We looked for a crystal among 11 crystals of space group Pm-3 whose elastic constant C12 is 135.1 GPa, with a tolerance of 2.0 GPa. Each candidate was calculated in turn with SevenNet-0 in SevenNet 0.13.0.

Here are the formation energies of all the candidates, as found in earlier calculations.

| candidate | formation energy (eV/atom) |
|---|---|
| Nb6GaPb | -0.04 |
| V6SnPb | 0.11 |
| V6SnSb | -0.10 |
| Zr6ZnCo | -0.02 |
| Zr6ZnPd | -0.19 |
| V6SiSn | -0.25 |
| Zr6ZnPt | -0.28 |
| Nb6GaPt | -0.29 |
| V6GeSn | -0.20 |
| AlPtMo6 | -0.26 |
| Zr6ZnCu | -0.05 |

Among crystals of space group Pm-3, earlier results show that a lower elastic constant C12 is mostly found where the formation energy is higher. This guided our choice. We started with Zr6ZnPd, which gives 85.1 GPa. This is too low, so next we tried a crystal with a lower formation energy: Zr6ZnPt, whose formation energy is -0.28 eV/atom. It gives 93.1 GPa. The value is below the target, so we picked Nb6GaPt, which has a lower formation energy (-0.29 eV/atom). Its result is 133.7 GPa. This crystal fits the target of 135.1 GPa, and the search ends after three runs.